You wanted to know what biaxial strain in the (0001) plane brings the band gap of GaInP2 (R3m) to 0.66 eV, give or take 0.01 eV. I ran PBE calculations in VASP 6.6.1 to find out. Bear in mind that the only settings available for runs are -2, -1, 0, +1 and +2 %.

To begin with I did a run at 0 % and got 0.60 eV. Too low, then, though from one point there's no telling which way to go. I therefore did a second run at +2 %, which came out at 0.49 eV.

Going by a straight line through the two most recent runs, the target should lie near -1.1 %. I used the nearest available setting, -1 %, which gave 0.64 eV. Since the value moved towards the target without reaching it, I carried on in the same direction to -2 %, which gave 0.66 eV. That falls within the tolerance, so no further runs were needed.